Screening crystals of two elements by minimum direct gap

The task: find one of 13 crystals of two elements whose minimum direct gap is 2.750 eV, within 0.300 eV. We calculate candidates one by one with DD-PBE0 in VASP 6.6.1. The crystal structures come from an earlier relaxation with r2SCAN.

We already know the mean atomic mass for each candidate:

```
candidate	structure	mean atomic mass (u)
SiO2	P2_1	20.0
BeO	P4_2/mnm	12.5
SnO2	Pbca	50.2
ZnO	P4_2/mnm	40.7
CaH2	Pnma	14.0
TiO2	I4_1/amd	26.6
NaN3	C2/m	16.3
KN3	R-3m	20.3
ZnS	zinc blende	48.7
SiC	zinc blende	20.0
MgO	P4_2/mnm	20.2
SnO2	I4_1/amd	50.2
SnO2	rutile	50.2
```

We draw on earlier results for crystals of two elements. In these, a higher mean atomic mass mostly means a smaller minimum direct gap. That steers the choice.

Candidate one is MgO. The calculation gives 6.711 eV. This is too high. So we pick a crystal with a higher mean atomic mass: ZnO, with 40.7 u. It gives 2.550 eV. That matches the target of 2.750 eV, and we stop here after two runs.